Among 16 crystals of space group P6/mmm, the one with a density of 20.902 g/cm³ is to be found, to within 0.600 g/cm³. The candidates are calculated one at a time in the unnamed plane-wave code with RPBE.

The following table lists the mean atomic mass of each candidate, which is already known.

<table>
<tr><th>candidate</th><th>mean atomic mass (u)</th></tr>
<tr><td>In</td><td>115</td></tr>
<tr><td>Ta</td><td>181</td></tr>
<tr><td>Te</td><td>128</td></tr>
<tr><td>TiB2</td><td>23</td></tr>
<tr><td>K</td><td>39</td></tr>
<tr><td>ScTl2Co3</td><td>105</td></tr>
<tr><td>Os</td><td>190</td></tr>
<tr><td>Lu</td><td>175</td></tr>
<tr><td>Y</td><td>89</td></tr>
<tr><td>Co</td><td>59</td></tr>
<tr><td>Be</td><td>9</td></tr>
<tr><td>Sr</td><td>88</td></tr>
<tr><td>Ru</td><td>101</td></tr>
<tr><td>Cr</td><td>52</td></tr>
<tr><td>Ti</td><td>48</td></tr>
<tr><td>TaN</td><td>97</td></tr>
</table>

The choice of candidates can be guided by earlier results for crystals of space group P6/mmm. In those, the density was mostly higher when the mean atomic mass was higher.

To begin with, the density of ScTl2Co3 is calculated. It is 9.580 g/cm³.

The result lies below the target. For this reason Os is taken next, as its mean atomic mass is higher (190 u). A value of 21.283 g/cm³ is obtained.

This crystal is therefore the one that was looked for, and the search is complete.